**Finding the biaxial strain in its plane at which W3Se2S4 (single layer) attains a chosen minimum direct gap**

This section concerns the biaxial strain in its plane needed for the minimum direct gap of W3Se2S4 (single layer) to reach 1.875 eV, within a tolerance of 0.020 eV. I ran WC calculations in FLEUR MaX-R8.1 at successive settings. For the geometries, I used structures relaxed beforehand with a different method, r2SCAN. Calculations can be carried out only at the following settings: -1.2, 0, +1.2 and +2.4 %.

I began at 0 % and obtained 1.715 eV.
The result is too low, but one point cannot show the direction of change, so I added a run at -1.2 %. This gave 1.879 eV.
This is close enough to 1.875 eV to fall within the tolerance, so no further runs were needed.